An elastic constant C11 of 197.10 GPa, within 6.00 GPa, is sought among 10 crystals that contain lithium. Candidates are calculated one after another with PET-OMat-S in UPET 0.3.1. The following table shows the volume per atom for each candidate, taken from earlier calculations.

```
candidate        structure  volume per atom (Å³)
LiRu3Si2            P6/mmm                 15.74
Li2InBS4               I-4                 19.10
Li2IrMoO6              R-3                 10.27
Li2VZnO4             P-6m2                 10.69
K5LiSe3              P-62m                 36.43
Li2MgSiGe2             R3m                 19.16
LiMgSn        half-Heusler                 21.88
NaLi2CuMoSe4         P-42m                 25.00
LiAgPd2            Heusler                 15.51
LiBi                P4/mmm                 24.23
```

The search was guided by earlier results for crystals that contain lithium. In these, the elastic constant C11 is mostly lower where the volume per atom is larger.

The first calculation, for LiAgPd2, gives 97.98 GPa.

The result is below the target. So the next candidate has a smaller volume per atom: Li2IrMoO6, at 10.27 Å³. It gives 266.44 GPa.

From the last two results, a linear estimate gives a volume per atom of about 12.43 Å³. The next candidate is Li2VZnO4, with 10.69 Å³. It gives 156.35 GPa.

Of the values computed in three runs, the one for Li2VZnO4 (156.35 GPa) came closest. By those results and the search rule, the wanted crystal should have a volume per atom between 10.27 Å³ and 10.69 Å³. No untried candidate falls there, so the search ends without a result.